Finding the pressure at which Sb (R-3m) reaches a given volume per atom

To find the pressure that gives Sb (R-3m) a volume per atom of 29.71 Å³ within 0.07 Å³, I ran PBE+D3(BJ) calculations in CP2K. The available settings for runs are 0, 0.5, 1 and 2 GPa, and no others.

At 0 GPa, the first run gives 30.47 Å³. The value so far is too high. Since pressure lowers the volume per atom, the next run was 0.5 GPa, which gave 30.10 Å³.

Drawing a straight line through the last two results puts the target near 1.03 GPa. I ran the nearest setting, 1 GPa, and got 29.76 Å³. The result is within the tolerance. The search is finished after three runs.